The search concerns 13 crystals that contain oxygen, and the goal is a minimum direct gap of 0.9 eV, within 0.1 eV. With PBEsol in GPAW, the candidates are calculated one at a time.

The table that follows lists the formation energy of each candidate, taken from earlier calculations.

```
candidate,formation energy (eV/atom)
In2Au2Se3O3 (C2),-0.491
Sc2TaNbO8 (P2),-3.210
AlCuMo2O8 (P2),-1.995
CdGeO3 (R-3c),-1.445
TaNbO5 (Cmcm),-2.643
SrHfTiPbO6 (F-43m),-2.869
Sr2SO (P4/mmm),-2.257
BaSr2Sn3O9 (P-3m1),-2.292
HfTiSn2O8 (P-1),-2.488
KYSn2O6 (Fm-3m),-1.981
TiSiO4 (P2),-2.868
MgZn5O6 (P3m1),-1.661
NbVIr2O8 (Imm2),-1.739
```

For crystals that contain oxygen, earlier results link a higher formation energy to a smaller minimum direct gap in most cases. The choice of the next candidate follows this rule.

We begin with TiSiO4, which gives 4.0 eV. The result lies above the target. The next candidate therefore has a higher formation energy, namely In2Au2Se3O3 at -0.491 eV/atom, and gives 0.6 eV. Since the value falls short of the target, the search moves to MgZn5O6, whose formation energy of -1.661 eV/atom is lower. Its result is 0.9 eV. That matches the target of 0.9 eV within the tolerance, so this is the crystal that was looked for.